Search over biaxial strain in the (001) plane for a target volume per atom in Lu2Ti2O7 (Fd-3m)

The objective was a volume per atom of 11.162 Å³ (tolerance 0.020 Å³) for Lu2Ti2O7 (Fd-3m), adjusted through the biaxial strain in the (001) plane. Runs were done in MACE with MACE-MPA-0. The calculations could be set up at -3, -2, -1 and 0 % and at no other settings.

At 0 %, the initial run yielded 11.476 Å³. The last result was too high. The next setting, -1 %, was chosen on the side indicated by the fact that stretching a crystal usually gives it more volume. It gave 11.322 Å³.

By linear estimate from the two latest runs, the target lay near -2.0 %. The next run used -2 % and gave 11.170 Å³. This was within the tolerance, and the search ended after three runs.